We sought, among 12 crystals of space group P3m1 that contain arsenic, a crystal with a shear modulus of 15.7 GPa, within 1.0 GPa. The shear modulus was calculated for one candidate at a time with SevenNet-l3i5 in SevenNet 0.13.0.

The table below gives the formation energy of each candidate, taken from earlier calculations.

```
candidate    formation energy (eV/atom)
Al2BSb2As                          0.16
AlGa3In2As6                       −0.31
CoHgAsBr                          −0.04
Al4SbAs2P                         −0.42
Al2SbAs                           −0.30
ZnHgAsBr                          −0.28
Ti2NbAs2C                         −0.78
GaBAsN                            −0.19
Al2Ga4As3N3                       −0.22
Ga3AsP2                           −0.39
AlInAsP                           −0.38
Al2InSb2As                        −0.22
```

Among crystals of space group P3m1 that contain arsenic, a higher formation energy has in earlier results mostly gone with a lower shear modulus. The selection of candidates was guided accordingly.

The first candidate is AlGa3In2As6, for which the shear modulus comes out at 27.2 GPa. Being above the target, this result points to a higher formation energy. GaBAsN, with −0.19 eV/atom, was therefore calculated next and gives 38.7 GPa. That GaBAsN lies further from the target than expected shows that the formation energy is not all that matters. As the result exceeds the target, we turned to Al2BSb2As, whose formation energy is higher (0.16 eV/atom). The calculated value is 16.0 GPa. Its value matches the target of 15.7 GPa within the tolerance, so this is the crystal being looked for.